Here is how I searched 15 crystals that contain ruthenium for an elastic constant C44 of 70.44 GPa, to within 3.00 GPa. Each candidate was calculated separately with SevenNet-0 in SevenNet.

I already had the volume per atom of every candidate from previous calculations, listed below.

| candidate | structure | volume per atom (Å³) |
|---|---|---|
| Zn5Co3Ru2 | P-6m2 | 13.376 |
| BaSrTiRuO6 | P4/mmm | 12.820 |
| Co2Ni2RuSi10 | R-3m | 13.507 |
| CoNiRuGe6 | P3m1 | 16.146 |
| Ni3RuSi2 | P-3m1 | 11.651 |
| Al4Ni2PtRu | R-3m | 13.097 |
| CoNiRu2Si8 | R-3m | 14.177 |
| La2RuBiO6 | R3 | 15.321 |
| Ru4SiGe | P-6m2 | 13.852 |
| Ba2TiRuO6 | P4/mmm | 13.260 |
| Ti2Al3IrRu4 | P4mm | 14.073 |
| AlNi6Ru | P4/mmm | 11.394 |
| V2CoRuSi2 | R-3m | 14.575 |
| Al2CoRu | P4/mmm | 12.684 |
| FeRuBi2O6 | R3 | 13.160 |

Earlier results for crystals that contain ruthenium show that those with a larger volume per atom mostly have a lower elastic constant C44, so I used that to guide my choice.

For FeRuBi2O6, my first calculation, I got 30.63 GPa. As the last result was too low, the search moved to a smaller volume per atom and took AlNi6Ru (11.394 Å³), giving 103.23 GPa. From a linear estimate based on the last two results, the target should be near a volume per atom of 12.192 Å³. The closest remaining candidate is Al2CoRu, at 12.684 Å³, which gave 72.97 GPa. So this is the crystal I was looking for, and I stopped after three runs.